# Tuning the electron affinity of SiGe (Pmma) through the thickness of a hydrogen-capped film with (001) faces

To find the thickness of a hydrogen-capped film with (001) faces that brings the electron affinity of SiGe (Pmma) to 3.88 eV within 0.02 eV, a series of LDA calculations was run in Quantum ESPRESSO. Calculations are, however, available only at 5.5, 11, 16.5 and 22 Å, so the answer must be drawn from these settings alone.

We begin at 16.5 Å, which gives 4.01 eV. As the value is above the target and the direction is not yet known, a second point is taken at 5.5 Å, giving 3.57 eV. Between 5.5 Å and 16.5 Å the target must be crossed, and so 11 Å is chosen next. The result is 3.87 eV. The target of 3.88 eV is thereby met to within the tolerance, and the search stops here.

The runs described above are listed in the table below, in the order in which they were carried out.

| thickness (Å) | electron affinity (eV) |
|---|---|
| 16.5 | 4.01 |
| 5.5 | 3.57 |
| 11 | 3.87 |